Finding the biaxial strain in the (001) plane at which TiGeO4 (Cmmm) reaches a target density

The question is at what biaxial strain in the (001) plane the density of TiGeO4 (Cmmm) equals 5.20 g/cm³, give or take 0.01 g/cm³. Each run is a rigid-ion Morse calculation in LAMMPS. The choice is limited to -1.6, -0.8, 0, +0.8 and +1.6 %. Settings in between can't be run.

At 0 %, the result is 5.14 g/cm³. So far the result is too low. We know that stretching a crystal usually lowers its density. That points to -1.6 %, which gives 5.26 g/cm³. Going by a straight line through the last two results, the target should be near -0.80 %. At -0.8 %, the nearest setting, we get 5.20 g/cm³. This meets the target, and we stop.